# LiAl (Fd-3m): finding the pressure that gives the wanted volume per atom

At what pressure does the volume per atom of LiAl (Fd-3m) come to 14.15 Å³ within 0.09 Å³? I determined this with PET-OMat-S calculations in UPET. The available runs cover 0, 2.5, 5 and 7.5 GPa and nothing in between.

The run at 0 GPa comes out at 15.92 Å³. With the value too high, I used what is known from physics: pressure lowers the volume per atom. That pointed me to 2.5 GPa, and the run gave 15.21 Å³. The last step went the right way but not far enough, so I go further, to 5 GPa. It gives 14.62 Å³. Drawing a straight line through the last two results puts the target at about 7.0 GPa. At 7.5 GPa, the nearest setting I can use, the result is 14.13 Å³. At 7.5 GPa I get 14.13 Å³, which meets the target of 14.15 Å³. In total I made four runs.

For reference, here are all the runs from this entry, in the order they were made.

| pressure (GPa) | volume per atom (Å³) |
|---|---|
| 0 | 15.92 |
| 2.5 | 15.21 |
| 5 | 14.62 |
| 7.5 | 14.13 |